### Adjusting biaxial strain in the (001) plane to reach a set band gap in GaInP2 (P-4m2)

This search looked for the biaxial strain in the (001) plane that brought the band gap of GaInP2 (P-4m2) to 0.74 eV, with a tolerance of 0.01 eV, using PBEsol in Quantum ESPRESSO. Calculations could be carried out only at -1.5, 0, +1.5 and +3 %.

Starting at -1.5 %, the calculated value was 0.96 eV. A value that was too high came from the first run, which had used the setting at the end of the range. The search therefore continued with 0 % on the only side left, and this run gave 0.91 eV. The previous step moved in the right direction without reaching the target, so the search continued at +3 %, which gave 0.74 eV. This was within the tolerance of the target, and the search ended after three runs.

The complete set of runs, in the order they were submitted, is given in the table that follows.

| strain (%) | band gap (eV) |
|---|---|
| -1.5 | 0.96 |
| 0 | 0.91 |
| 3 | 0.74 |